The aim is to find the share of Ge replaced by C at which the volume per atom of SiGe (zinc blende) reaches 10.344 Å³, within 0.600 Å³. This is determined by calculations with PBE in Quantum ESPRESSO. Calculations are available only at 0, 25, 50, 75 and 100 %.

An initial calculation at 25 % resulted in 18.445 Å³. Being above the target, this value calls for a second run to show which way to go. At 0 %, 21.905 Å³ was obtained. From a straight line through the last two points, the target is expected at approximately 84 %, so the nearest available setting, 75 %, was used next, giving 12.846 Å³. A linear estimate from the last two results places the target near 96 %. The closest available setting is 100 %, which gave 10.488 Å³. With this result inside the tolerance, the search was concluded after four runs.